**Locating the biaxial strain in the (10-10) plane at which AlN (wurtzite) reaches a target band gap**

The aim is to find the biaxial strain in the (10-10) plane that brings the band gap of AlN (wurtzite) to 4.489 eV, within 0.020 eV. We answer this with r2SCAN in Quantum ESPRESSO 7.5. All calculations use structures that we first relax with PBEsol. The available settings are limited to 0, +1, +2 and +3 %.

The search begins at 0 %, which gives 4.668 eV. Since the first run starts from the edge of the range and gives too high a value, the search can only move one way. The run with +2 % follows and gives 4.476 eV. This satisfies the tolerance, and the search concludes. Interpolating between the runs, we estimate that exactly 4.489 eV is reached at about +1.86 %.